This search covers 14 crystals of space group R3m. It seeks a volume per atom of 16.21 Å³ (tolerance 1.00 Å³) and calculates it with PBE in VASP for one candidate at a time. The mean atomic mass of each candidate is already known:

```
candidate  mean atomic mass (u)
Bi2Te3                    160.2
BaTiO3                     46.6
Li3GeN                     21.5
MgB5                       13.1
Sn2Sb                     119.7
ZrHfS3                     73.2
SnTe                      123.2
BAs2                       53.6
La2BeSe4                   86.1
NaCNO                      16.3
CsI                       129.9
ZnS                        48.7
GeSbTe3                   115.4
Ti2S                       42.6
```

Guide for crystals of space group R3m, from earlier results: a higher mean atomic mass mostly comes with a larger volume per atom.

First: CsI, with a volume per atom of 60.56 Å³. Too high. Next comes MgB5, with a lower mean atomic mass of 13.1 u, giving 8.16 Å³. On a straight line through the last two points, the target lies near a mean atomic mass of 31.0 u. Li3GeN (21.5 u) is nearest and yields 12.51 Å³. To bring the value up, Ti2S follows, whose mean atomic mass of 42.6 u is higher. Result: 16.08 Å³. The match to 16.21 Å³ identifies this crystal as the one sought. Four runs were made in all.